Search for a specified maximum zone-centre phonon frequency without LO shift among crystals of three elements

Among 11 crystals of three elements, a crystal with a maximum zone-centre phonon frequency without LO shift of 174 cm⁻¹ within 20 cm⁻¹ is sought. The maximum zone-centre phonon frequency without LO shift is obtained for one candidate after another from r2SCAN calculations in GPAW.

The table below lists the known mean atomic mass for each candidate.

| candidate | structure | mean atomic mass (u) |
|---|---|---|
| NaBiSe2 | R-3m | 97.48 |
| Li2AlPd | F-43m | 36.82 |
| Na3BiSe4 | I-43m | 74.23 |
| KNbH3 | cubic perovskite | 27.01 |
| TiTaRu2 | Heusler | 107.74 |
| MgTiO3 | cubic perovskite | 24.03 |
| AlAgGe | half-Heusler | 69.16 |
| LuAuSn | half-Heusler | 163.55 |
| InSnTe2 | P4/mmm | 122.18 |
| Hg2SeS | P6_3mc | 128.05 |
| CsGeI3 | cubic perovskite | 117.25 |

Earlier results for crystals of three elements show that those with a higher mean atomic mass mostly have a lower maximum zone-centre phonon frequency without LO shift. This guides the choice of the next candidate. A first calculation, for AlAgGe, gives 226 cm⁻¹. With the result too high, a candidate with a higher mean atomic mass is selected, namely Na3BiSe4 at 74.23 u. It yields 214 cm⁻¹. The result lies above the target, so NaBiSe2 is taken next because of its higher mean atomic mass of 97.48 u. It gives 169 cm⁻¹. This crystal matches the target of 174 cm⁻¹ within the tolerance. The search ends after three runs.